### Identification of a crystal with a given minimum direct gap among films that contain aluminium

This section searches 12 films that contain aluminium for a minimum direct gap of 1.23 eV within 0.08 eV, calculating one candidate at a time with PBE in GPAW 26.7.0.

From earlier calculations, the mean nearest-neighbour distance of the candidates is as follows.

| candidate | crystal structure | film | mean nearest-neighbour distance (Å) |
|---|---|---|---|
| Al3AsP2(11-20) | P3m1 | 9.9 Å | 2.3761 |
| NaLiAl2S4(11-20) | P3m1 | 7.7 Å | 2.2987 |
| AlGaInAs3(010) | Imm2 | 4.2 Å | 2.4699 |
| Al2GaSbAs2(100) | I-4m2 | 4.2 Å | 2.4706 |
| AlGa4As5(100) | I-4 | 9.1 Å | 2.5215 |
| AlInSbP(11-20) | R3m | 10.8 Å | 2.4895 |
| Al2O3(110) | C2/m | 11.4 Å | 1.7806 |
| AlGa2AsP2(11-20) | P3m1 | 5.9 Å | 2.3931 |
| AlN(10-10) | wurtzite | 8.1 Å | 1.8360 |
| AlAgSeS(010) | Cc | 8.3 Å | 2.3722 |
| Al2PN(11-20) | P3m1 | 3.5 Å | 1.9225 |
| AlInO3(001) | C2/m | 11.7 Å | 1.8522 |

Earlier results for films that contain aluminium show that those with a larger mean nearest-neighbour distance mostly have a smaller minimum direct gap. This guides the choice of the next candidate. Al2O3(110) is calculated first and gives 3.32 eV. Since the value is too high, the search moves to a larger mean nearest-neighbour distance and takes AlGaInAs3(010) (2.4699 Å), which yields 1.35 eV. The last two results, connected by a straight line, point to a mean nearest-neighbour distance of about 2.5119 Å. The next candidate is therefore AlGa4As5(100), whose mean nearest-neighbour distance of 2.5215 Å is closest. Its result is 1.07 eV. A straight line through the two latest results reaches the target at a mean nearest-neighbour distance near 2.4920 Å. With 2.4895 Å, AlInSbP(11-20) is the nearest remaining candidate and gives 0.81 eV. The result for AlInSbP(11-20) moved away from the target, contrary to the rule of thumb, so the mean nearest-neighbour distance alone does not determine the outcome. The search continues. Being below the target, the result points to a crystal with a smaller mean nearest-neighbour distance. For Al2GaSbAs2(100), with 2.4706 Å, the calculation gives 1.19 eV. With this result the search among the crystals is complete, after five runs.